Calculations with r2SCAN in VASP are carried out at several values of the biaxial strain in its plane until the maximum atomic spin moment of Ca2FeClO3 (single layer) lies within 0.004 μB of 3.958 μB. The calculations start from structures relaxed beforehand with PBE. Results can be obtained at -2, -1, 0, +1 and +2 % and at no other setting.

A first run at 0 % gives 3.911 μB. Since the result is too low and its trend with the setting is not yet known, a further run follows at -1 %, with 3.887 μB. From the last two runs, a linear estimate puts the target at about +2.0 %. At +2 %, the nearest setting to this, the result is 3.971 μB. The results at 0 % and +2 % lie on either side of the target. A run at the intermediate setting +1 % gives 3.960 μB. The setting +1 % gives 3.960 μB, which meets the target. In all, four runs were needed.

All runs are summarised in the table below, in chronological order.

```
strain (%)  max. spin moment of an atom (μB)
0                                      3.911
-1                                     3.887
2                                      3.971
1                                      3.960
```